At what pressure does TaVO5 (I4mm) reach a volume per atom of 16.654 Å³, to within 0.100 Å³? Calculations with PBEsol in Quantum ESPRESSO can settle this. The choice is limited to 0, 5, 10 and 20 GPa, so any answer has to be one of those.

The first run, at 20 GPa, gives 13.386 Å³. The value so far is too low. Since pressure lowers the volume per atom, the next setting to try is 10 GPa, and that gives 15.869 Å³. From the last two results, a straight line hits the target at roughly 6.8 GPa. The nearest setting, 5 GPa, gives 16.394 Å³. Right direction, not far enough yet. The run at 0 GPa gives 16.948 Å³. This is a case where the available settings are simply too coarse. The results for the neighbours 0 GPa and 5 GPa bracket 16.654 Å³, but neither is within tolerance. The nearest is 5 GPa, at 16.394 Å³. A straight-line interpolation between the two suggests about 2.7 GPa.